The task is to find the pressure at which the lattice parameter c of HfTiSe4 (P-4m2) reaches 6.3614 Å, within 0.0070 Å, using PBEsol calculations in VASP. The available settings were limited to 0, 2, 4 and 6 GPa.

With the setting at 4 GPa, the first result is 6.4024 Å. It is known that pressure usually shortens the lattice parameters. With the current value too high, this points to 6 GPa, and the result there is 6.3586 Å. Here the target of 6.3614 Å is met within the tolerance, after two runs in total.